Matching a wanted density of states near the Fermi level within crystals that contain tantalum

Among 9 crystals that contain tantalum, we search for one whose density of states near the Fermi level is 1.245 states/eV per atom within 0.050 states/eV per atom. The candidates are calculated one by one with PW91, using ABINIT 10.8.3. All structures used here were first relaxed with PBE.

Below are the candidates together with their known mean atomic mass.

| candidate | mean atomic mass (u) |
|---|---|
| TiTa (P4/mmm) | 114.4 |
| HfTa (P4/mmm) | 179.7 |
| HfTa2Si6 (C222) | 78.8 |
| TaVO4 (Cmmm) | 49.3 |
| Ta7Nb (Im-3m) | 169.9 |
| TiTa2Si6 (C222) | 64.3 |
| TaNb (P4/mmm) | 136.9 |
| ScTa (P4/mmm) | 113.0 |
| TaW (Cmmm) | 182.4 |

Among crystals that contain tantalum, a higher mean atomic mass mostly goes with a higher density of states near the Fermi level, according to earlier results. This guided which candidate to try next.

First we calculate Ta7Nb and obtain 1.416 states/eV per atom. To bring the value down, we take TaNb, which has a lower mean atomic mass (136.9 u). This gives 1.230 states/eV per atom. This crystal therefore meets the requirement, which completes the search after two runs.